Calculations at the PBE level with GPAW were used to find the pressure for which the lattice parameter a of TiSi2O6 (C222) equals 5.1502 Å to within 0.0090 Å. No runs are possible at settings other than 0, 3, 6 and 12 GPa.

At 0 GPa, a value of 5.2002 Å was obtained. The value obtained so far was too high. Since pressure usually shortens the lattice parameters, the search moved to 3 GPa, which gave 5.1528 Å. With this value, the target is reproduced within the tolerance, and the search was terminated.